The aim is to find the biaxial strain in the (110) plane that brings the strain normal to the plane of W3MoO12 (P4/mmm) to -1.49 %, within 0.10 %. We answer this with PET-OMat-S in UPET. The available settings are limited to -2, -1, +1 and +2 %.

The search begins at -2 %, which gives 1.47 %. So far the result is too high. From physics, a crystal that is stretched in a plane usually gets thinner across it. This points to -1 %, and the run gives 0.73 %. A straight line through the last two runs reaches the target at about +2.0 %. The nearest available setting is +2 %, which gives -1.43 %. This satisfies the tolerance, and the search concludes.